Which of 8 films with (11-20) faces that contain germanium has an electron affinity of 3.11 eV, within 0.03 eV? The electron affinity is calculated with LDA in CP2K, one candidate at a time. Structural relaxation had been carried out earlier with PBE, not with the method of these calculations. Earlier calculations give the band gap of each candidate, listed below.

<table>
<tr><th>candidate</th><th>crystal structure</th><th>film</th><th>band gap (eV)</th></tr>
<tr><td>SiGe(11-20)</td><td>P3m1</td><td>6.0 Å, H-capped</td><td>1.5</td></tr>
<tr><td>Ge2Sn(11-20)</td><td>P-3m1</td><td>8.6 Å, H-capped</td><td>0.7</td></tr>
<tr><td>Si2Ge3Sn(11-20)</td><td>P3m1</td><td>4.1 Å, H-capped</td><td>1.9</td></tr>
<tr><td>SiGe2Sn(11-20)</td><td>R3m</td><td>8.4 Å, H-capped</td><td>1.0</td></tr>
<tr><td>CdGeN2(11-20)</td><td>R3m</td><td>8.4 Å</td><td>0.2</td></tr>
<tr><td>Si3GeSn2(11-20)</td><td>P3m1</td><td>6.3 Å, H-capped</td><td>1.4</td></tr>
<tr><td>Si3Ge2Sn(11-20)</td><td>P3m1</td><td>4.1 Å, H-capped</td><td>2.1</td></tr>
<tr><td>Ge(11-20)</td><td>R-3</td><td>12.5 Å, H-capped</td><td>0.2</td></tr>
</table>

Among films with (11-20) faces that contain germanium, a larger band gap has in earlier results mostly gone with a smaller electron affinity. The search makes use of this.

1. The first candidate is SiGe2Sn(11-20), whose electron affinity comes out as 3.49 eV.
2. The result exceeds the target, so the search turns to a larger band gap. With SiGe(11-20), whose band gap is 1.5 eV, the value is 3.10 eV.

This matches the target of 3.11 eV within the tolerance, so the search is complete.